At which share of Ge replaced by Si does the volume per atom of Co3NiGe2 (Pm) come to 11.22 Å³, within 0.04 Å³? PBEsol calculations in VASP 6.6.1 were used to find out. The calculations could be set up at 0, 25, 50, 75 and 100 % and at no other settings.

The starting point was 75 %. The result was 10.57 Å³. Too low. A further run at 25 % was made to establish the direction and returned 10.99 Å³. The result moved toward the target without reaching it. The search continued to 0 %, which gave 11.19 Å³. This satisfied the target value, 11.22 Å³, within the tolerance. The search was stopped after three runs.